## Selecting from crystals of space group R3m by effective electron mass

Calculations with LDA in the unnamed plane-wave code are used to find which of 9 crystals of space group R3m has an effective electron mass of 0.164 mₑ. Candidates are taken one by one, and a deviation of up to 0.010 mₑ is accepted.

The minimum direct gap of each candidate is known from earlier calculations:

\begin{tabular}{lr}
\hline
candidate & minimum direct gap (eV) \\
\hline
Be2Cd2HgTe5 & 0.496 \\
Al5As2P3 & 2.237 \\
GaInSeS & 0.670 \\
MgGeN2 & 0.408 \\
AlInCdO4 & 1.205 \\
Lu3GaInN5 & 1.466 \\
Mg3Zn5Te6Se2 & 0.750 \\
AlInP2 & 1.431 \\
YInCdO4 & 1.069 \\
\hline
\end{tabular}

Earlier results for crystals of space group R3m show that those with a larger minimum direct gap mostly have a larger effective electron mass. This guides the choice of the next candidate.

The first candidate is GaInSeS. Its effective electron mass comes out as 0.106 mₑ. The value lies below the target, so the next candidate needs a larger minimum direct gap. YInCdO4, with 1.069 eV, gives 0.205 mₑ. The last two results, on a straight line, point to a minimum direct gap of about 0.904 eV. Among those left, Mg3Zn5Te6Se2 is closest with 0.750 eV. Its result is 0.160 mₑ. This crystal meets the target, which ends the search after three runs.